At what pressure does the volume per atom of InAlN2 (P-6m2) reach 12.65 Å³, within 0.05 Å³? Calculations with PBE in Quantum ESPRESSO answer the question. The calculations could be run only at 0, 4, 8 and 16 GPa.

We start at 0 GPa. The result is 12.97 Å³.

The value stands too high at this point. Because pressure lowers the volume per atom, the right move is clear. The search goes to 4 GPa. There it finds 12.65 Å³. That counts as a match for 12.65 Å³. The search stops after two runs.